The question here: at what biaxial strain in the (0001) plane does the volume per atom of Ta2VWN4 (P3m1) reach 9.844 Å³, within 0.030 Å³? We answer it with PET-OMat-S calculations in UPET. In this set of calculations, runs are possible at -3.6, -2.4, -1.2 and 0 % and nowhere in between.

Starting at 0 %, we obtain 10.203 Å³. We are too high at the moment. Recall that stretching a crystal usually gives it more volume. Following that, we try -1.2 % next, which gives 10.016 Å³. Going by a straight line through the two latest runs, the target sits at about -2.3 %. We run at -2.4 % and obtain 9.834 Å³. That meets the target, so we stop after three runs.